Crystals that contain aluminium with a chosen volume per atom

The aim is to find, among 11 crystals that contain aluminium, a crystal whose volume per atom is 24.5 Å³, to within 0.6 Å³. Candidates are calculated one after the other using PBE in Quantum ESPRESSO.

To guide the choice, the mean atomic mass is known for all candidates:

| candidate | structure | mean atomic mass (u) |
|---|---|---|
| Al3CoCu | P3m1 | 41 |
| TiAl10W | P312 | 42 |
| AlIn3Sb4 | P-43m | 107 |
| LiAlO2 | P3m1 | 16 |
| AlIn3 | P-6m2 | 93 |
| BaZrAl2O6 | P4/mmm | 38 |
| LuAl3O6 | R-3 | 35 |
| SrCaAl7Ge | P4mm | 39 |
| YSc2AlN4 | P2/m | 33 |
| Ti7Al4Ru3 | P4mm | 53 |
| LuScAl2O6 | P4/mmm | 37 |

As a guide, earlier results show that crystals that contain aluminium with a higher mean atomic mass mostly have a larger volume per atom.

1. A first calculation for YSc2AlN4 yields a volume per atom of 11.7 Å³.
2. Since the result is below the target, a crystal with a higher mean atomic mass comes next. AlIn3, at 93 u, gives 24.8 Å³.

The result falls within the tolerance, so this crystal is the answer and no more candidates need checking.